## Controlling the transverse strain of TiS2 (CdI2 type) with the strain along [0001] under uniaxial stress

Using VASP with r2SCAN+D3(BJ), we search for the strain along [0001] under uniaxial stress at which the transverse strain of TiS2 (CdI2 type) equals −0.08 % to within 0.01 %. We are restricted here to a fixed set of settings, namely -2, -1, +1 and +2 %.

A first run at +2 % gives a value of −0.10 %.

The result is too low. Physics helps with the next choice here: a crystal that is stretched in one direction usually shrinks across it. Following this, we move to +1 %, which gives −0.08 %. This is within the tolerance, so the search ends here.